This section searches 14 crystals of two elements for a crystal with a Debye temperature of 311.68 K, to within 10.00 K. Each candidate in turn is calculated in LAMMPS 22 Jul 2025 with MEAM.

For every candidate the volume per atom is already known from earlier calculations. The table below collects these values.

```
candidate   structure  volume per atom (Å³)
Co7Ni2          P-31m                  11.0
AlN         rock salt                   8.6
MnNi4          I4/mmm                  11.2
Fe3Ni           Fm-3m                  11.7
CoNi3      Cu3Au type                  11.0
CrNi3           P-6m2                  11.2
AlPt             R-3m                  14.7
Cr5Ni            Cmmm                  11.7
MnCo3            Pmmm                  11.2
Co2Cu          I4/mmm                  11.4
Pd4Mo            I4/m                  14.8
Pd8Mo          I4/mmm                  14.8
CrCo3            R-3m                  11.2
Mn3Fe13        P4/mmm                  11.8
```

Among crystals of two elements, a larger volume per atom has mostly gone together with a lower Debye temperature in earlier results, and the search makes use of this.

The first candidate is AlN, whose Debye temperature comes out at 1179.92 K. Since the value exceeds the target, the search moves to Pd4Mo, whose volume per atom of 14.8 Å³ is larger. Its result is 307.76 K. With this result inside the tolerance, the search among the crystals stops here.